Target: a mean nearest-neighbour distance of 2.6609 Å for HfSe2 (CdI2 type), with a tolerance of 0.0020 Å. The setting to vary is the biaxial strain in the (0001) plane, and the calculations use r2SCAN+rVV10 in VASP. Only the settings -3, -2, -1 and 0 % are available, so the search is limited to these values.

We start at 0 % and get 2.6658 Å.

So far the result is too high. We know that stretching a crystal usually moves its atoms apart, so the next run uses -1 %. It gives 2.6577 Å. We end the search without a match. The neighbouring settings -1 % and 0 % bracket the target of 2.6609 Å, yet both miss the tolerance. -1 % comes closest, giving 2.6577 Å, and a linear estimate puts the target at about -0.6 %.